**Choice of biaxial strain in the (001) plane for a required volume per atom in CoF2 (P4_2/mnm)**

For CoF2 (P4_2/mnm), which biaxial strain in the (001) plane gives a volume per atom of 11.879 Å³ within 0.020 Å³? Calculations with PBE in GPAW answer this. We can run at -3.6, -2.4, -1.2 and 0 % and at no other setting.

At -3.6 %, the first calculation gives 11.569 Å³.

Current result: too low. From physics, stretching a crystal usually gives it more volume. So the search moves to -2.4 %. Result: 11.724 Å³.

A straight line through the last two runs reaches the target at about -1.2 %. The nearest available setting is -1.2 %. It gives 11.879 Å³.

The target was 11.879 Å³. This result is within the tolerance, so the search stops.